# Effect of biaxial strain in the (0001) plane on the band gap of AlBN2 (P3m1), with a target value in view

At which biaxial strain in the (0001) plane does the band gap of AlBN2 (P3m1) reach 5.41 eV, within 0.03 eV? I answer this with G0W0@PBE calculations in ABINIT. The crystal structures were relaxed beforehand with PBE. I can run calculations only at the following settings: -3.6, -2.4, -1.2 and 0 %.

Starting at 0 %, I get 5.58 eV.

My first run used the setting at one end of the range, and its result came out too high. That leaves only settings on one side, so I ran −1.2 % next, which gives 5.42 eV.

The value is close enough to 5.41 eV, so I end the search after two runs.